### Target minimum direct gap in crystals that contain magnesium: candidate search

The question is which of 14 crystals that contain magnesium reaches a minimum direct gap of 1.485 eV within 0.200 eV. Calculations with PBE+D3 in SIESTA 5.4.2 address one candidate at a time. Structures: relaxed with PBE prior to these calculations. For each candidate the mean atomic mass is known in advance:

| candidate | structure | mean atomic mass (u) |
|---|---|---|
| Mg3Zn3Cd2O8 | P3m1 | 39 |
| Mg2SiSnN4 | I-4 | 31 |
| Mg3B2S6 | Pnnm | 26 |
| Mg3B2Se6 | Pnnm | 52 |
| Mg3B2O6 | Pnnm | 17 |
| MgZn5O6 | Cm | 37 |
| MgZnSi2N4 | Pc | 25 |
| Mg2As2O7 | C2/m | 28 |
| MgZn2CdO4 | R3m | 41 |
| MgZn2CdTe4 | Pm | 97 |
| MgZn2O3 | P6_3mc | 34 |
| Mg4CdO5 | Immm | 29 |
| MgH2 | rutile | 9 |
| MgSiO3 | C2/c | 20 |

Among crystals that contain magnesium, a higher mean atomic mass mostly goes with a smaller minimum direct gap, according to earlier results. The search uses this.

MgZn2CdTe4 is calculated first: 1.278 eV. Below target. Mg3B2Se6, whose mean atomic mass is lower at 52 u, gives 1.493 eV. This crystal satisfies the search for 1.485 eV. Total: two runs.